The task: find the biaxial strain in the (0001) plane that gives AlBN2 (P3m1) a band gap of 4.22 eV, within 0.02 eV. We calculate with LDA in SIESTA 5.4.2. The runs exist for -0.75, 0, +0.75 and +1.5 %, and for no other settings.

We begin with 0 %. This gives 4.10 eV. This is below the target. We do not yet know the direction, so a second run at −0.75 % follows. It yields 3.98 eV. A straight line through the last two runs reaches the target at about +0.75 %. The nearest available setting is +0.75 %. It gives 4.21 eV. The result is within the tolerance, so no further run is needed.